### Finding the biaxial strain in the (10-10) plane that gives Al2O3 (R-3c) a chosen density

The aim is to find the biaxial strain in the (10-10) plane at which Al2O3 (R-3c) has a density of 4.186 g/cm³, to within 0.006 g/cm³. Each trial setting is calculated with rigid-ion Morse using LAMMPS. Runs are available at -2.4, -1.6, -0.8 and 0 % and at no other settings.

A first calculation at 0 % returns 4.061 g/cm³.

The value obtained so far is too low. Since stretching a crystal usually lowers its density, the next run uses −0.8 %, which gives 4.102 g/cm³.

From the last two results, a linear estimate places the target at roughly −2.44 %. The run at −2.4 %, the nearest available setting, yields 4.182 g/cm³.

With this result inside the tolerance, we stop after three runs.